## Finding a crystal with a given Debye temperature among crystals that contain ruthenium

The question was which of 10 crystals that contain ruthenium had a Debye temperature of 204.11 K, within 7.00 K. We calculated the Debye temperature one candidate at a time, with SevenNet-0 in SevenNet.

The table below gave the mean nearest-neighbour distance for every candidate, taken from earlier calculations.

```json
[
  {"candidate": "TiRu2MoSi2 (Pmc2_1)", "mean nearest-neighbour distance (Å)": 2.4667},
  {"candidate": "CoNiRuSi6 (I4mm)", "mean nearest-neighbour distance (Å)": 2.3511},
  {"candidate": "TaRuO4 (Pmn2_1)", "mean nearest-neighbour distance (Å)": 1.9440},
  {"candidate": "Al4Ni2RhRu (R-3m)", "mean nearest-neighbour distance (Å)": 2.5336},
  {"candidate": "AgPt2Ru (P3m1)", "mean nearest-neighbour distance (Å)": 2.7515},
  {"candidate": "Nb3RuO8 (R-3)", "mean nearest-neighbour distance (Å)": 2.0516},
  {"candidate": "BaSrRu2O6 (P4/mmm)", "mean nearest-neighbour distance (Å)": 2.1655},
  {"candidate": "Al6CoNiRu4 (Cmmm)", "mean nearest-neighbour distance (Å)": 2.5420},
  {"candidate": "Co7Rh3Ru2 (P321)", "mean nearest-neighbour distance (Å)": 2.5253},
  {"candidate": "Cu2AgRu (P3m1)", "mean nearest-neighbour distance (Å)": 2.5850}
]
```

Among crystals that contain ruthenium, earlier results showed a larger mean nearest-neighbour distance mostly going with a lower Debye temperature, and that guided which candidate we picked.

1. Our first calculation was for BaSrRu2O6 and gave a Debye temperature of 395.97 K.
2. The value was too high. Next came AgPt2Ru, a crystal with a larger mean nearest-neighbour distance (2.7515 Å), and it gave 205.31 K.

So this crystal was the one, and the search ended.